The task is to find, among 9 crystals of space group Fd-3m that contain oxygen, a crystal with a minimum direct gap of 3.8 eV within 0.1 eV. We calculate one candidate after another with HSE06@PBE, using GPAW 26.7.0. We first relax all structures with PBEsol and then carry out the calculations on them.

The following table gives the mean atomic mass for each candidate, which is known before the search.

```
candidate  mean atomic mass (u)
SiO2                      20.03
Y2Ge2O7                   39.55
Cd2Sb2O7                  52.76
Nb2Cd2O7                  47.51
La2Pt2O7                  70.91
La2Zr2O7                  52.02
Ca2Nb2O7                  34.36
AlTlO2                    65.84
RbGaO2                    46.80
```

Earlier results show a trend for crystals of space group Fd-3m that contain oxygen. When their mean atomic mass is higher, their minimum direct gap is mostly smaller, so I let this guide the choice.

Our first calculation treats La2Pt2O7 and gives a minimum direct gap of 2.9 eV. To raise the result, we look for a crystal with a lower mean atomic mass. AlTlO2, at 65.84 u, gives 3.8 eV. This matches 3.8 eV within the tolerance, so the search ends here after two runs.